The task is to find the thickness of a film with (11-20) faces at which CdZnS2 (R3m) has an electron affinity of 3.856 eV, within 0.008 eV. The runs use r2SCAN in VASP 6.6.1. At settings other than 5.9, 7.9, 9.9 and 11.8 Å, no runs are possible.

Run one is made at 9.9 Å and gives 3.871 eV.
That is too high, and one run alone does not show which way to go, so a second run is made at 5.9 Å. It gives 3.710 eV.
With the target between the results at 5.9 Å and 9.9 Å, a setting in between, 7.9 Å, gives 3.851 eV.
Since this lies within the tolerance of the target value, no further runs are needed.